# Adjusting the biaxial strain in the (0001) plane to set the strain normal to the plane of AlSb (wurtzite)

The search concerned AlSb (wurtzite): at which biaxial strain in the (0001) plane would its strain normal to the plane be -1.194 %, within 0.100 %? It was carried out with MACE-MPA-0 in MACE. Only the settings -2.4, -1.2, +1.2 and +2.4 % were open to calculation.

The search began at -2.4 %, where the value came out at 1.760 %.

So far the result had been too high. It is known that a crystal that is stretched in a plane usually gets thinner across it. The search therefore moved to +1.2 %, and this gave -0.789 %.

Moving further in the same direction, to +2.4 %, gave -1.510 %, since the last step had not gone far enough.

Although the target of -1.194 % lay between the results of the adjacent settings +1.2 % and +2.4 %, neither result fell within the tolerance. +2.4 % came closest, giving -1.510 %. Interpolating linearly between the two results, the target would have been reached at about +1.9 %.